Pressure required for a target band gap in ZrSiO4 (I4_1/amd)

For ZrSiO4 (I4_1/amd), the pressure is sought at which the band gap equals 4.809 eV to within 0.020 eV. The runs are done with PBEsol in VASP. The available settings are limited to 0, 5, 10 and 20 GPa.

The search starts at 0 GPa, which gives 4.693 eV. With the extreme setting, the first result was too low. The search therefore continued on the one remaining side with 10 GPa, which gave 4.918 eV. By a straight line through the two latest values, the target lies at about 5.2 GPa. At 5 GPa, the nearest setting, the result is 4.812 eV. The target of 4.809 eV is met within the tolerance, and the search is complete.